**Data on crystals of space group C2/m: selection by density**

Sought: a crystal among 10 crystals of space group C2/m whose density is 5.634 g/cm³, within 0.100 g/cm³. The density is obtained with SevenNet-l3i5+D3(BJ) in SevenNet, for one candidate at a time. The candidates are listed below together with their known mean atomic mass.

```
candidate    mean atomic mass (u)
MgTiO3                      24.03
InCuBr4                     83.00
SnSeS                       76.58
SnH4N2F2                    20.97
GeP                         51.80
Hg3Bi2S2Cl8                 91.16
Na2CO3                      17.66
Na3Li3CdBr8                 56.10
MgCdCl4                     46.42
YInN2                       57.94
```

In the earlier results for crystals of space group C2/m, the density was mostly higher for crystals whose mean atomic mass is higher. This trend guided the order in which candidates were examined.

The first candidate is Na2CO3, and its density comes out as 2.582 g/cm³.

The last value lies below the target. Moving to a higher mean atomic mass, SnSeS (76.58 u) is calculated, and 5.208 g/cm³ is obtained.

A straight line through the last two results puts the target at a mean atomic mass of about 86.14 u. Of the remaining candidates, InCuBr4 comes closest (83.00 u), and it gives 5.144 g/cm³.

Contrary to the rule of thumb, InCuBr4 lies further from the target. The mean atomic mass alone therefore does not decide the result, and the search goes on. With the result too low, Hg3Bi2S2Cl8 is taken next, as its mean atomic mass of 91.16 u is higher. It gives 5.665 g/cm³.

The target 5.634 g/cm³ is thereby met, so this crystal was taken as the one looked for.